Which share of Cl replaced by Br gives BeCl2 (Ibam) a lattice parameter a of 5.4041 Å? We accept results within 0.0100 Å. The calculations use VASP 6.6.1 with r2SCAN+D3(BJ). We can only run the calculation at 0, 25, 50, 75 and 100 %. No other settings are available.

We start at 0 %. The result is 5.1440 Å. The first run used the setting at one end of the range, and its result was too low. Only settings on one side remain. The next run uses 50 % and gives 5.4089 Å. This is close enough to 5.4041 Å. The search ends after two runs. By interpolation, the setting for exactly 5.4041 Å is about 49.1 %.